The task is to find, among 15 films that contain indium, a crystal with a surface energy of 1.36 J/m². The tolerance is 0.08 J/m². The calculations use PET-MAD-S 1.6 in UPET, one candidate at a time. The following table lists the mean nearest-neighbour distance of the candidates. Each value is taken from earlier calculations.

| candidate | crystal structure | film | mean nearest-neighbour distance (Å) |
|---|---|---|---|
| GaInN2(11-20) | R3m | 8.4 Å | 1.95 |
| ScAl2In3N6(010) | C2/m | 9.4 Å | 2.03 |
| AlIn4As4P(11-20) | R3m | 4.3 Å | 2.51 |
| InTlS2(11-20) | R-3m | 7.7 Å | 2.65 |
| InP(110) | zinc blende | 12.6 Å | 2.53 |
| InBP2(11-20) | P3m1 | 3.7 Å | 2.03 |
| In2O3(10-11) | R-3c | 4.6 Å | 2.06 |
| GaIn2Sb3(010) | Imm2 | 13.5 Å | 2.73 |
| ScInTe2(11-20) | R-3m | 10.4 Å | 2.95 |
| Sc3AlIn2N6(100) | C2/m | 14.3 Å | 2.15 |
| InPb(11-20) | R-3m | 7.0 Å | 3.21 |
| GaIn2AsP2(010) | Cc | 6.2 Å | 2.42 |
| Al3In2SbAs4(11-20) | R3m | 8.4 Å | 2.50 |
| InCuO2(11-20) | R-3m | 9.9 Å | 1.90 |
| Sc3In2N5(100) | C2/m | 18.4 Å | 2.20 |

For films that contain indium, earlier results link mean nearest-neighbour distance and surface energy. When the mean nearest-neighbour distance is larger, the surface energy is mostly lower. This guides the search. The first candidate is ScInTe2(11-20). Its surface energy comes out at 0.47 J/m². This is below the target. A smaller mean nearest-neighbour distance should help. AlIn4As4P(11-20) has a mean nearest-neighbour distance of 2.51 Å, and its result is 0.53 J/m². The value lies below the target. So the next candidate should have a smaller mean nearest-neighbour distance. We take In2O3(10-11), whose mean nearest-neighbour distance is 2.06 Å. The result is 1.35 J/m². The result lies within the tolerance. So this is the crystal sought.